At which biaxial strain in the (0001) plane does the mean nearest-neighbour distance of Zn4SeS3 (P3m1) reach 2.3648 Å, within 0.0010 Å? Calculations with PET-OMat-S in UPET 0.3.1 can answer this. Runs were possible at a fixed set of settings only. These were -2, -1, 0, +1 and +2 %.

The first run is at 0 %. It gives 2.3709 Å.

It is known that stretching a crystal usually moves its atoms apart. With the value too high, the search turns to −1 %. The result there is 2.3652 Å. The target is reached, and the search ends after two runs.